For FeAsCl (Pmn2_1), the aim is a band gap of 0.508 eV, within 0.007 eV. The question is what pressure gets there, and G0W0@PBE calculations in VASP 6.6.1 answer it. Before these calculations, the crystal structures had been relaxed with PBEsol. The search is confined to 0, 2.5, 5 and 7.5 GPa, as these are the only settings at which runs can be made.

The search opens at 0 GPa, with a result of 0.361 eV. With the first run at a limit of the range and its value too low, the remaining candidates all lie on one side. Trying 5 GPa next gives 0.451 eV.

The last two points, joined by a straight line, suggest about 8.2 GPa. Taking the nearest setting, 7.5 GPa, the result is 0.506 eV. That is within the tolerance, so the search ends after three runs.

The table below lists every run described above, in the order in which it was made.

```
pressure (GPa)  band gap (eV)
0                       0.361
5                       0.451
7.5                     0.506
```